The task is to find the biaxial strain in the (001) plane at which the mean nearest-neighbour distance of Ga6As5P (Cm) reaches 2.436 Å, within 0.002 Å. This is answered by calculations with PBE in VASP 6.6.1. A run may be performed at each of the settings -2.25, -1.5, -0.75 and 0 %, but at no other setting.

A first run is made at 0 %. It gives 2.445 Å. It is known that stretching a crystal usually moves its atoms apart. As the value so far is too high, the next setting lies on the side this indicates, and the run at −1.5 % gives 2.425 Å. Taking the last two runs and assuming a straight line, the target is expected near −0.67 %. The nearest possible setting is −0.75 %, and it gives 2.436 Å. This lies within the tolerance of the target value, and no further runs are needed.